**Crystals of space group R-3: locating a target refractive index at 193 nm**

Exercise: which of 11 crystals of space group R-3 has a refractive index at 193 nm of 2.11, within 0.02? The refractive index at 193 nm is calculated one candidate at a time with r2SCAN in VASP.

Earlier calculations give the following values of band gap for the candidates.

```
candidate  band gap (eV)
La2ScAlO6           4.92
La2AlGaO6           4.77
VCuO3               0.71
Mn3TeO6             0.61
Mn3WO6              1.15
LiVO3               2.90
ZrPdF6              0.00
TiNiO3              2.14
ZnGeO3              3.12
Mn3MoO6             0.28
La2AlInO6           4.90
```

The choice is guided by a trend seen in earlier results for crystals of space group R-3: a larger band gap mostly comes with a higher refractive index at 193 nm.

A first calculation, for La2AlInO6, yields a refractive index at 193 nm of 2.48. The result exceeds the target. We therefore choose ZnGeO3, whose band gap is smaller (3.12 eV), and obtain 2.30. The line through the two most recent results reaches the target near a band gap of 1.24 eV. We take Mn3WO6 (1.15 eV) and obtain 2.11. Since this agrees with the target 2.11, the crystal sought has been found.